Matching a target density of states near the Fermi level within crystals that contain scandium

From 11 crystals that contain scandium, find one with a density of states near the Fermi level of 0.339 states/eV per atom, to within 0.020 states/eV per atom. Candidates are calculated singly with WC in SIESTA. The crystal structures were relaxed beforehand with another method, PBEsol. For all candidates, the mean atomic mass is given below:

| candidate | structure | mean atomic mass (u) |
|---|---|---|
| ScGa3 | Cu3Au type | 63.53 |
| ScAl3 | Cu3Au type | 31.48 |
| Sr2ScVO6 | P4/mmm | 36.71 |
| ScAg | CsCl type | 76.41 |
| ScIn3 | Cu3Au type | 97.35 |
| La2ScTiO6 | Pm | 46.66 |
| ScFe2RuO6 | R3 | 35.37 |
| ScMnCo | Imma | 52.94 |
| Sc2AlFeO6 | C2/m | 26.87 |
| ScTaGe4 | F222 | 86.07 |
| Lu2Sc2Si3 | P-6m2 | 74.87 |

For crystals that contain scandium, earlier results suggest that a higher mean atomic mass mostly comes with a higher density of states near the Fermi level. The candidates are picked with this in mind. Starting with ScAg, the result is 0.822 states/eV per atom. Too high. Next is ScFe2RuO6, chosen for its lower mean atomic mass of 35.37 u, and it gives 0.381 states/eV per atom. The straight line through the last two points meets the target at a mean atomic mass near 31.46 u. The candidate closest to this is ScAl3 (31.48 u): 0.323 states/eV per atom. That matches the target of 0.339 states/eV per atom, and the search stops after three runs.